Films with (0001) faces screened for a target maximum atomic spin moment

Which of 10 films with (0001) faces has a maximum atomic spin moment of 0.752 μB, within 0.100 μB? The maximum atomic spin moment is calculated for one candidate at a time, with LDA in FLEUR. The geometries entering these calculations come from an earlier relaxation with PBE.

For each candidate, the density of states near the Fermi level has already been calculated. These values are collected in the following table.

```json
[
  {"candidate": "Mg2MnAu(0001)", "crystal structure": "–", "film": "8 Å, Mn at the surface", "DOS within 0.2 eV of the Fermi level (states/eV per atom)": 0.53},
  {"candidate": "Co2Ru(0001)", "crystal structure": "CdI2 type", "film": "6.2 Å", "DOS within 0.2 eV of the Fermi level (states/eV per atom)": 1.61},
  {"candidate": "Co2Rh(0001)", "crystal structure": "–", "film": "12 Å, Rh at the surface", "DOS within 0.2 eV of the Fermi level (states/eV per atom)": 1.23},
  {"candidate": "Co(0001)", "crystal structure": "–", "film": "12 Å, Co at the surface", "DOS within 0.2 eV of the Fermi level (states/eV per atom)": 0.93},
  {"candidate": "Mn3Sn(0001)", "crystal structure": "P6_3/mmc", "film": "6.5 Å", "DOS within 0.2 eV of the Fermi level (states/eV per atom)": 1.60},
  {"candidate": "FeCo2(0001)", "crystal structure": "CdI2 type", "film": "6.2 Å", "DOS within 0.2 eV of the Fermi level (states/eV per atom)": 2.77},
  {"candidate": "GaRu3(0001)", "crystal structure": "P6_3/mmc", "film": "8.7 Å", "DOS within 0.2 eV of the Fermi level (states/eV per atom)": 1.42},
  {"candidate": "Ni(0001)", "crystal structure": "hcp", "film": "4.1 Å", "DOS within 0.2 eV of the Fermi level (states/eV per atom)": 2.10},
  {"candidate": "Co2Cu(0001)", "crystal structure": "–", "film": "12 Å, Cu at the surface", "DOS within 0.2 eV of the Fermi level (states/eV per atom)": 0.82},
  {"candidate": "Co2Ir(0001)", "crystal structure": "–", "film": "12 Å, Ir at the surface", "DOS within 0.2 eV of the Fermi level (states/eV per atom)": 1.17}
]
```

Among films with (0001) faces, a higher density of states near the Fermi level has mostly been found together with a smaller maximum atomic spin moment in earlier results. The search makes use of this. We begin with FeCo2(0001), which gives 0.000 μB. The value is below the target, which points to a lower density of states near the Fermi level. Accordingly, Ni(0001) (density of states near the Fermi level 2.10 states/eV per atom) is calculated and gives 0.689 μB. Since this is within the tolerance, this crystal is the one that was looked for.